Calculations with LDA, run in Quantum ESPRESSO 7.5, are used to find the biaxial strain in its plane at which MoSe2 (single layer) has a minimum direct gap of 1.23 eV to within 0.01 eV. The crystal structures had been relaxed beforehand with r2SCAN. Only the following settings can be calculated: 0, +0.75, +1.5 and +2.25 %.

A first run at +1.5 % yields 1.29 eV. The value is too high. With only one run the direction is unknown, so a second run follows at 0 %, giving 1.43 eV. A linear estimate from the last two runs puts the target near +2.14 %. The closest setting available, +2.25 %, gives 1.23 eV. The result is close enough to the target, and no further runs are needed.